**A target longitudinal speed of sound among crystals of two elements**

This search looks through 12 crystals of two elements for a longitudinal speed of sound of 8.920 km/s, within 0.200 km/s. I ran r2SCAN calculations in the unnamed plane-wave code for one candidate after another.

The table below gives the mean nearest-neighbour distance of each candidate, taken from earlier calculations.

<table>
<tr><th>candidate</th><th>structure</th><th>mean nearest-neighbour distance (Å)</th></tr>
<tr><td>Al2Ru</td><td>Cmcm</td><td>2.568</td></tr>
<tr><td>PtSi</td><td>Pnma</td><td>2.417</td></tr>
<tr><td>YSn3</td><td>Cu3Au type</td><td>3.320</td></tr>
<tr><td>NbN</td><td>I4_1md</td><td>2.219</td></tr>
<tr><td>NbPb2</td><td>P6_222</td><td>3.003</td></tr>
<tr><td>TiRu</td><td>CsCl type</td><td>2.656</td></tr>
<tr><td>Nb4W5</td><td>P-3m1</td><td>2.745</td></tr>
<tr><td>PbSe</td><td>rock salt</td><td>3.089</td></tr>
<tr><td>InAs</td><td>wurtzite</td><td>2.643</td></tr>
<tr><td>VO</td><td>Pm-3m</td><td>1.946</td></tr>
<tr><td>LaAl</td><td>CsCl type</td><td>3.301</td></tr>
<tr><td>ReO3</td><td>ReO3 type</td><td>1.873</td></tr>
</table>

To choose among the candidates, I rely on earlier results for crystals of two elements, which show that those with a larger mean nearest-neighbour distance mostly have a lower longitudinal speed of sound. My first calculation was for Al2Ru. It gave 7.101 km/s. To bring the value up, I picked VO, with a smaller mean nearest-neighbour distance (1.946 Å), and got 9.452 km/s. A straight line through the last two results puts the target at a mean nearest-neighbour distance of about 2.087 Å. Of the remaining candidates, NbN comes nearest (2.219 Å), and it gave 8.974 km/s. This crystal is the one I was looking for.